This section searches 9 aluminium-doped crystals that contain sulfur for a change in volume per atom of -1.500 % within 0.100 %, calculating one candidate after another with PBE in Quantum ESPRESSO. Earlier calculations give the following values of distance to the site's neighbours for the candidates.

| candidate | crystal structure | defect | mean distance to neighbours (Å) |
|---|---|---|---|
| Zn2HgS3 | P6_3mc | Al-doped, cell of 36 atoms | 2.2862 |
| InCo3SnS2 | R-3m | Al-doped, cell of 28 atoms | 2.5728 |
| Zn6SeS5 | P3m1 | Al-doped, cell of 36 atoms | 2.3152 |
| GeSnTeS | R3m | Al-doped, cell of 28 atoms | 2.3749 |
| Zn3Cd3TeS5 | P3m1 | Al-doped, cell of 36 atoms | 2.3481 |
| Cd2HgSeS2 | P3m1 | Al-doped, cell of 24 atoms | 2.3359 |
| ZnHgTeS | Pmm2 | Al-doped, cell of 32 atoms | 2.4931 |
| Zn3CdS4 | P-43m | Al-doped, cell of 32 atoms | 2.3107 |
| SnS2 | Fd-3m | Al-doped, cell of 24 atoms | 2.4639 |

The choice is guided by earlier results for aluminium-doped crystals that contain sulfur, in which a larger distance to the site's neighbours was mostly accompanied by a smaller change in volume per atom.

Calculation begins with Al-doped ZnHgTeS, which gives 0.871 %. Since the value lies above the target, Al-doped InCo3SnS2 is chosen for its larger distance to the site's neighbours of 2.5728 Å. It yields -1.558 %. The tolerance is met, and this crystal is the one looked for. The search took two runs.